## Tuning the mean nearest-neighbour distance of MnBi (NiAs type) by adjusting the pressure

Our target is a mean nearest-neighbour distance of 2.7728 Å for MnBi (NiAs type), within 0.0030 Å, and the setting to vary is the pressure. Each run is a PBEsol calculation in SIESTA 5.4.2. Any answer has to come from a short list, since runs are available at 0, 1.5, 3, 4.5 and 6 GPa and nowhere in between.

A first calculation at 0 GPa comes out at 2.8369 Å.

So far the value is too high. Since pressure usually brings the atoms closer together, the next setting to try is 3 GPa, which gives 2.7986 Å.

A linear estimate from the last two runs points to roughly 5.0 GPa, so the next run is at 4.5 GPa, the nearest available, giving 2.7822 Å.

On a straight line through the last two points, the target falls at about 5.4 GPa. The closest setting we can use is 6 GPa, and it yields 2.7671 Å.

No setting meets the target of 2.7728 Å. It lies between the values for the adjacent settings 4.5 GPa and 6 GPa, and both fall outside the tolerance. 6 GPa comes closest, with 2.7671 Å. A simple linear interpolation puts the crossing point at around 5.4 GPa.